Search over 9 crystals of three elements for an electronic permittivity of 3.93, within 0.10. One EV93 calculation per candidate, run in VASP. The crystal structures had been relaxed with r2SCAN before these calculations. Earlier calculations give the minimum direct gap of each candidate:

```
candidate  structure  minimum direct gap (eV)
Ca3Ta2O8        R-3m                      4.9
AlAgSe2         P3m1                      1.5
LiTaO3           R3c                      4.1
ZnSnO3           R3c                      1.7
LiInS2         I-42d                      2.9
LiGaS2         I-42d                      3.7
LiAlS2         I-42d                      4.3
AlAgS2          P3m1                      2.3
MgGa2Se4       I-42m                      1.8
```

Earlier results for crystals of three elements show that those with a larger minimum direct gap mostly have a lower electronic permittivity. This guides the choice of the next candidate. First candidate: ZnSnO3, electronic permittivity 4.41. The result is too high. Moving to a larger minimum direct gap, AlAgS2 at 2.3 eV gives 6.96. AlAgS2 went the wrong way despite its minimum direct gap, so the minimum direct gap alone does not decide. Continuing. To bring the value down, Ca3Ta2O8 is chosen for its larger minimum direct gap (4.9 eV). Result: 3.46. From the last two results on a straight line, the target lies at about 4.6 eV in minimum direct gap. The run on LiAlS2 (4.3 eV) gives 3.96. That is within the tolerance around the target of 3.93, so this crystal is the answer. The search took four runs.